## Tuning the minimum direct gap of Zr2TiGeO8 (Cm) by varying the biaxial strain in the (010) plane

The task is to find the biaxial strain in the (010) plane at which Zr2TiGeO8 (Cm) has a minimum direct gap of 5.609 eV, within 0.010 eV. The calculations are carried out with GLLB-SC in GPAW. The crystal structures had been relaxed with r2SCAN before these calculations were carried out. Calculations are possible at -3.6, -2.4, -1.2 and 0 %, but not at any setting in between.

The first calculation is made at 0 % and gives 5.374 eV.
At the extreme setting the value is too low. With no setting further out to try, the search has to continue on the opposite side, and −1.2 % is the next candidate. Its result is 5.452 eV.
A straight line through the last two runs reaches the target at about −3.6 %. The nearest available setting is −3.6 %, which gives 5.616 eV.
As this falls within the tolerance, we stop the search, having made three runs in total.